Adjusting the pressure to set the mean nearest-neighbour distance of YAgSeO (R3m)

Using PET-OMAD-S in UPET, we seek the pressure for which the mean nearest-neighbour distance of YAgSeO (R3m) comes to 2.4081 Å, allowing a tolerance of 0.0040 Å. Only the settings 0, 4, 8, 12 and 16 GPa were available for the calculations, and any answer must be drawn from them.

The first run, at 16 GPa, gives 2.3623 Å. The value so far was too low. Because pressure usually brings the atoms closer together, the next run used 12 GPa, which gave 2.3785 Å. From the last two runs, a linear estimate puts the target at roughly 4.7 GPa. At 4 GPa, the closest setting available, the result is 2.4156 Å. With the target bracketed by the runs at 4 GPa and 12 GPa, the next calculation at 8 GPa gives 2.3959 Å. Neither 4 GPa nor 8 GPa meets the target within the tolerance, even though these neighbouring settings give results on either side of 2.4081 Å. The smaller deviation belongs to 4 GPa, which gives 2.4156 Å, while a straight line between the two results reaches the target near 5.5 GPa.